Looking for the biaxial strain in the (0001) plane that gives SrCaCd4Sb4 (P-3m1) an in-plane stress of 0.74 GPa (within 0.08 GPa). Using MACE-MPA-0 in MACE 0.3.16. The available settings are -1, -0.5, +0.5 and +1 %. Nothing in between can be run.

First run at +0.5 %: 0.38 GPa. Value too low at this point. More stretching needs more tensile stress, so we try +1 % next. The run gives 0.76 GPa. The result is within the tolerance. The search is finished after two runs.